A search of crystals that contain aluminium for a given Young's modulus

Which of the 12 crystals that contain aluminium has a Young's modulus of 285.0 GPa? A result within 9.0 GPa is accepted, and the Young's modulus is obtained for each candidate separately from PET-OMat-S calculations in UPET. Earlier calculations provide the volume per atom for every candidate, as given in the following table.

```
candidate             volume per atom (Å³)
AlBSbAs (Pc)                          21.2
AlIn6Sb4P3 (R3m)                      31.2
Sc6Al3GaIn2N12 (P-1)                  10.9
AlH3 (Fd-3m)                          11.7
AlInB6N8 (Cm)                          8.3
Al5As2P3 (Cm)                         21.9
ZnAl3C3 (R3m)                         11.9
Al3GaSb2As2 (Amm2)                    26.8
YAlAs2 (P4/mmm)                       22.6
Al2GaB3N6 (Cm)                         8.5
AlGa4P3N2 (R3m)                       16.8
GaAlAs2 (Pmn2_1)                      23.7
```

Earlier results for crystals that contain aluminium show that those with a larger volume per atom mostly have a lower Young's modulus. This is used to guide the choice of the next candidate.

A first calculation is made for Al5As2P3, giving 109.2 GPa.

This is too low, so a crystal with a smaller volume per atom is taken next: AlInB6N8, whose volume per atom is 8.3 Å³. It gives 287.6 GPa.

This result is within the tolerance of the target, so the search among the crystals is complete.